Locating the biaxial strain in the (0001) plane that yields a desired minimum optical phonon frequency for Cu2TeSe (P-6m2)

The aim is a minimum optical phonon frequency of 79 cm⁻¹ (tolerance 1 cm⁻¹) for Cu2TeSe (P-6m2), to be reached by varying the biaxial strain in the (0001) plane. Calculations use PBE in the unnamed code. The accessible settings are restricted to -3, -2, -1 and 0 %.

The first run, at -3 %, gives 90 cm⁻¹.

The opening run at the edge of the range produced a value that is too high. With one side excluded, the search continues at -1 %, which yields 84 cm⁻¹.

From a straight line through the last two runs, the target lies near +0.7 %. Running at the nearest setting, 0 %, yields 79 cm⁻¹.

This value falls inside the tolerance, which concludes the search.